At which share of Pt replaced by Ga does Pt4Ir (I4/m) attain a lattice parameter a of 6.231 Å within 0.003 Å? I address this question with PBE in VASP 6.6.1. Only the settings 0, 4.17, 6.25 and 25 % could be computed, so the answer has to be chosen from among them.

The initial run at 25 % gives a value of 6.155 Å. My first result, obtained at one limit of the settings, was below the target. With only one direction left to explore, I ran 4.17 % next and obtained 6.238 Å. A linear estimate from the last two points gives about 5.9 %. I therefore run at 6.25 %, the nearest available setting, and get 6.231 Å. This matches the target of 6.231 Å within the tolerance, so I stopped the search after three runs.